Searching crystals of space group R32 for a given band gap

Problem: 13 crystals of space group R32 are candidates for a band gap of 0.953 eV, within 0.200 eV. We calculate them one by one with r2SCAN in VASP. Before these calculations, the crystal structures were relaxed with PBE.

Each candidate's mean atomic mass is available from the start:

<table>
<tr><th>candidate</th><th>mean atomic mass (u)</th></tr>
<tr><td>KCuBi2O6</td><td>61.7</td></tr>
<tr><td>ZrAl2PbO6</td><td>44.8</td></tr>
<tr><td>SrZrAl2O6</td><td>32.9</td></tr>
<tr><td>BaZrAl2O6</td><td>37.9</td></tr>
<tr><td>SrZrFe2O6</td><td>38.7</td></tr>
<tr><td>LaLuAl2O6</td><td>46.4</td></tr>
<tr><td>MgZrAl2O6</td><td>26.5</td></tr>
<tr><td>KLiNb2O6</td><td>32.8</td></tr>
<tr><td>Ca2Au3Sb3O8</td><td>72.8</td></tr>
<tr><td>CaZrAl2O6</td><td>28.1</td></tr>
<tr><td>PbGeO3</td><td>65.6</td></tr>
<tr><td>Mn6TeSe5</td><td>71.0</td></tr>
<tr><td>ZrTi2PbO6</td><td>49.0</td></tr>
</table>

Use the trend found earlier for crystals of space group R32: a higher mean atomic mass mostly means a smaller band gap.

1. The first candidate is KLiNb2O6, with a band gap of 2.258 eV.
2. Since the value is too high, ZrAl2PbO6 follows, its mean atomic mass being higher at 44.8 u. It yields 2.544 eV.
3. The result for ZrAl2PbO6 moved away from the target, against the rule of thumb, so mean atomic mass is not all that counts. The search goes on. To bring the value down, we choose a higher mean atomic mass. PbGeO3 has 65.6 u and gives 1.346 eV.
4. The last two results, on a straight line, meet the target at a mean atomic mass of about 72.4 u. Nearest among those left: Ca2Au3Sb3O8, 72.8 u, giving 0.000 eV.
5. A straight line through the last two results puts the target at a mean atomic mass of about 67.7 u. Of the crystals left, Mn6TeSe5 comes nearest (71.0 u), and it gives 0.958 eV.

This crystal meets the tolerance and ends the search.